**Selecting from crystals that contain magnesium by their band gaps**

Which of 12 crystals that contain magnesium has a band gap of 1.89 eV, within 0.10 eV? To find out, the band gap is calculated with r2SCAN+rVV10 in VASP 6.6.1 for one candidate at a time. Relaxation of the crystal structures had been carried out with r2SCAN before the present calculations. As a guide, the known mean atomic mass of each candidate is collected in the table that follows.

```
candidate      structure  mean atomic mass (u)
Mg6ZnO7           I4/mmm                    23
MgNiO2              R-3m                    29
Mg2Ge2Te3Se2S         Cm                    77
MgFeO2              C2/m                    28
Mg2ZnCd2HgO6          Cm                    53
Mg4Zn3O7             R3m                    29
MgGaAu2         P6_3/mmc                   122
MgTiN2              P3m1                    25
Mg2Cd3O5            Imm2                    47
MgGe2SnN4             Cm                    43
MgMnO2              C2/m                    28
K2MgNiF6          P4/mmm                    28
```

Within crystals that contain magnesium, earlier results show the band gap mostly falling as the mean atomic mass rises, so that a higher mean atomic mass points to a smaller band gap. This guides the selection. A first calculation, for Mg2Cd3O5, yields a band gap of 0.92 eV. This is too low, so a crystal with a lower mean atomic mass comes next: Mg6ZnO7, with 23 u. It gives 3.56 eV. A straight line through the last two results puts the target at a mean atomic mass of about 38 u. Of the crystals left, MgGe2SnN4 comes nearest, at 43 u, and gives 1.17 eV. With the last value too low, MgTiN2 is taken next, as its mean atomic mass (25 u) is lower. The calculation yields 1.87 eV. The calculation for MgTiN2 gives 1.87 eV, which meets the target. In all, four runs were needed.